Selection of a crystal by band gap from crystals of space group R3m

Which of 12 crystals of space group R3m has a band gap of 1.19 eV, within 0.10 eV? We calculated the band gap with PBEsol0 in VASP 6.6.1, one candidate at a time. Prior to these calculations, the geometries were relaxed with PBE. The following table gives the known mean atomic mass of each candidate.

| candidate | mean atomic mass (u) |
|---|---|
| HgCdTe2 | 142 |
| B2PN | 17 |
| KNbO3 | 36 |
| GaInAs2 | 84 |
| BaSrTi2O6 | 42 |
| KLiICl | 52 |
| ZnHgSeS | 94 |
| AlFeAs2O6 | 33 |
| ZnCdSeS | 72 |
| ZnCd2HgSe2S2 | 89 |
| AlGaAsP | 51 |
| LaCuNCl | 63 |

Earlier results establish a tendency within crystals of space group R3m: those with a higher mean atomic mass mostly have a smaller band gap. The candidates were chosen with this in mind.

1. We began with B2PN, for which the band gap is 1.76 eV.
2. With the value above the target, the search moved to AlFeAs2O6, a crystal with a higher mean atomic mass (33 u), which gives 3.68 eV.
3. The result for AlFeAs2O6 runs counter to the rule of thumb, and the mean atomic mass therefore cannot be the only consideration. Since the result is too high, ZnCd2HgSe2S2, whose mean atomic mass is higher at 89 u, was calculated next, giving 1.46 eV.
4. A straight line through the two most recent results meets the target at a mean atomic mass near 96 u. The nearest remaining candidate, ZnHgSeS with 94 u, gives 1.18 eV.

The result lies within the tolerance, and this crystal is therefore the one sought.